The aim here is to find the biaxial strain in the (0001) plane at which Ta5W2C7 (R-3m) attains a density of 14.257 g/cm³, to within 0.020 g/cm³. The answer comes from calculations with PET-OMat-S, run in UPET. Calculations are available only at the following settings: 0, +0.75, +1.5 and +2.25 %.

The search begins at 0 %, where the result is 14.599 g/cm³. It is well established that stretching a crystal usually lowers its density. As the current result was too high, the setting +1.5 % was the sensible next choice, and it returned 14.367 g/cm³. A straight line through the previous two results meets the target at approximately +2.21 %. Running at the nearest available setting, +2.25 %, gives 14.252 g/cm³. That is close enough to the target of 14.257 g/cm³, so the search stops after three runs.